## Finding a target band gap in crystals of space group Pbam

Goal: among 12 crystals of space group Pbam, find one whose band gap is 2.504 eV within 0.100 eV. Calculations use PBE in the unnamed code, one crystal at a time.

We already have the mean nearest-neighbour distance of every candidate from earlier calculations. The table shows them.

<table>
<tr><th>candidate</th><th>mean nearest-neighbour distance (Å)</th></tr>
<tr><td>Nb2Pd3S8</td><td>2.3720</td></tr>
<tr><td>Cd2SnO4</td><td>2.1572</td></tr>
<tr><td>Nb2O5</td><td>1.8550</td></tr>
<tr><td>LuRuB4</td><td>1.9665</td></tr>
<tr><td>TiCd2O4</td><td>2.0700</td></tr>
<tr><td>Nb2S5</td><td>2.2929</td></tr>
<tr><td>Cd2SiO4</td><td>1.9579</td></tr>
<tr><td>Ta2O5</td><td>1.8689</td></tr>
<tr><td>Nb2Pd3Te8</td><td>2.6687</td></tr>
<tr><td>Nb2Pd3Se8</td><td>2.4934</td></tr>
<tr><td>Zn2SnO4</td><td>1.9764</td></tr>
<tr><td>Al4Bi2O9</td><td>1.8711</td></tr>
</table>

For crystals of space group Pbam, those with a larger mean nearest-neighbour distance mostly have a smaller band gap. We use this to choose the next candidate.

The search begins with Nb2Pd3Te8. The result is 0.194 eV. Below target. TiCd2O4 has a smaller mean nearest-neighbour distance, 2.0700 Å, and gives 1.467 eV. The value is below the target. We move to a smaller mean nearest-neighbour distance and try Nb2O5 (1.8550 Å), which gives 2.487 eV. The result meets the target of 2.504 eV, so this is our crystal.